# Matching a target net spin moment per atom within films with (001) faces

The study searches 13 films with (001) faces for one with a net spin moment per atom of 0.801 μB, within 0.060 μB. We compute the net spin moment per atom for one candidate after another, using r2SCAN in the unnamed plane-wave code. A relaxation with PBEsol precedes these calculations and fixes the structures. Previous calculations supply the density of states near the Fermi level for each candidate, listed here.

```
candidate        crystal structure                     film  DOS within 0.2 eV of the Fermi level (states/eV per atom)
NiPd(001)                     C2/m                   17.3 Å                                                      0.969
VInO3(001)                    Pnma                   10.4 Å                                                      0.282
ZnAlCo4Cu2(001)                  –   8 Å, Zn at the surface                                                      0.644
SrCaVO4(001)                     –  13 Å, Ca at the surface                                                      0.411
FeOsMoB4(001)                    –  12 Å, Os at the surface                                                      0.370
CrB(001)                      Cmcm                   11.6 Å                                                      0.593
AlGaCo(001)                      –   8 Å, Ga at the surface                                                      0.293
Mn4Fe9Co2(001)                   –  13 Å, Co at the surface                                                      0.826
HfVSe4(001)                 P2_1/c                    8.9 Å                                                      0.378
TiCr2S4(001)                  C2/m                   15.8 Å                                                      0.569
FeMoSi2(001)                  P2_1                    4.7 Å                                                      0.769
MnReGe2(001)                  P2_1                    9.6 Å                                                      0.465
Fe2Si(001)                  I4/mmm                    4.4 Å                                                      0.677
```

Earlier results for films with (001) faces show that those with a higher density of states near the Fermi level mostly have a larger net spin moment per atom. This guides the choice of candidates.

1. We begin with VInO3(001), which gives 0.300 μB.
2. The value falls short, so we move to MnReGe2(001), with a higher density of states near the Fermi level of 0.465 states/eV per atom. It returns 0.567 μB.
3. A linear estimate from the last two results suggests a density of states near the Fermi level of about 0.625 states/eV per atom. Among those left, ZnAlCo4Cu2(001) is nearest, at 0.644 states/eV per atom. Its result is 0.794 μB.

This crystal is the one the search looks for, so it ends here.